Among 13 crystals that contain zirconium, we look for one whose band gap lies within 0.10 eV of 0.40 eV. The calculations use GPAW at the PBE level, one candidate at a time. Before these calculations, all structures had been relaxed with r2SCAN.

Each candidate's mean atomic mass has already been determined and is shown in the following table.

| candidate | mean atomic mass (u) |
|---|---|
| SrZrAl2O6 (P4/mmm) | 33 |
| ZrHfTi2Si2Ge2 (Pm) | 71 |
| ZrHfSn2O6 (P4mm) | 60 |
| BaSrZrHfO6 (F-43m) | 59 |
| CaZrO3 (cubic perovskite) | 36 |
| Sr2ZrPbO6 (Fm-3m) | 57 |
| Zr3HfSe8 (Amm2) | 90 |
| Zr2HfTiSi8 (Cm) | 53 |
| ZrSi3O8 (Fmm2) | 25 |
| NaLaZr2O6 (P4/mmm) | 44 |
| PbZrO3 (Amm2) | 69 |
| ZrTaN (P31m) | 95 |
| ZrTiSiGe (Pmmm) | 60 |

The search draws on a trend seen in earlier results for crystals that contain zirconium, where a higher mean atomic mass mostly comes with a smaller band gap.

First, BaSrZrHfO6 is calculated, giving 3.45 eV.

As the value exceeds the target, a crystal with a higher mean atomic mass is chosen next. This is ZrTaN, at 95 u, and the result is 0.00 eV.

A linear estimate from the last two results suggests a mean atomic mass of roughly 91 u. The nearest remaining candidate is Zr3HfSe8, at 90 u, which yields 0.38 eV.

This crystal meets the target of 0.40 eV, which concludes the search after three runs.